Setting the mean nearest-neighbour distance of NdS (rock salt) through the share of Nd replaced by La

At what share of Nd replaced by La does the mean nearest-neighbour distance of NdS (rock salt) come to 2.8556 Å, within 0.0030 Å? The runs below, done with PBEsol in the unnamed plane-wave code, answer this. Keep in mind that we can run it at 0, 25, 50 and 100 %, and at no other setting.

At 100 %, the first calculation gave 2.9029 Å.

Next comes 50 %, with a result of 2.8732 Å. The reason for this choice is that the first run, at an end of the available settings, gave a value that was too high, which leaves only one side open.

The linear estimate from the two latest runs is about 20 %. At 25 %, the nearest setting available, the result was 2.8563 Å.

This result is close enough to 2.8556 Å, so no further runs are needed. The search took three runs in total.

The table below lists every run from the steps above, in the order they were done.

```json
[
  {"share replaced (%)": 100, "mean nearest-neighbour distance (Å)": 2.9029},
  {"share replaced (%)": 50, "mean nearest-neighbour distance (Å)": 2.8732},
  {"share replaced (%)": 25, "mean nearest-neighbour distance (Å)": 2.8563}
]
```